The aim here is to identify, among 16 crystals that contain nickel, a crystal whose density equals 14.0 g/cm³ within 0.3 g/cm³. Candidates are calculated one after another with MACE-MPA-0 in MACE 0.3.16.

Each candidate is listed below with its mean atomic mass, which does not need to be calculated.

| candidate | structure | mean atomic mass (u) |
|---|---|---|
| CoNiIr2Ru4 | P4/mmm | 113 |
| NiPd2RuGe4 | Pm | 83 |
| CrNi6Mo | Pmm2 | 63 |
| MnFeNiPt | P4/mmm | 91 |
| InNiAg | P6_3/mmc | 94 |
| Al2CoNi2 | I4/mmm | 46 |
| Ni4BiAs3 | Pmm2 | 84 |
| NiAu | CsCl type | 128 |
| NiPd2IrSi4 | Pm | 72 |
| Co3Ni | P2/m | 59 |
| ZnNi2O4 | spinel | 35 |
| NiPdRh4S8 | F-43m | 60 |
| GaCd2Ni3 | P4/mmm | 78 |
| CoNiPd2 | P4/mmm | 83 |
| FeNiSi2 | P2_1 | 43 |
| LiAl2FeNi2 | Pm | 39 |

Previous results for crystals that contain nickel indicate that the density is mostly higher where the mean atomic mass is higher. This relation informs the selection.

1. The first calculation, for ZnNi2O4, gives a density of 5.7 g/cm³.
2. Being too low, this value points to a crystal with a higher mean atomic mass. CoNiIr2Ru4, with 113 u, is calculated next and gives 14.1 g/cm³.

This identifies the crystal sought, and the search concludes after two runs.